### Pressure and the mean nearest-neighbour distance of LuCrO3 (Pnma)

The goal is the pressure at which LuCrO3 (Pnma) has a mean nearest-neighbour distance of 1.995 Å, to within 0.001 Å. Runs use PBEsol in VASP 6.6.1. Settings available for runs: 0, 3, 6 and 9 GPa. Intermediate values are not covered.

Starting at 0 GPa, the result is 2.004 Å.

So far the result is too high. It is known that pressure usually brings the atoms closer together, so 6 GPa is the next setting to try. It gives 1.987 Å.

A linear estimate from the last two points puts the target near 3.2 GPa. We run at 3 GPa, the closest setting, and get 1.995 Å.

That is close enough to the target of 1.995 Å, and no further runs are needed.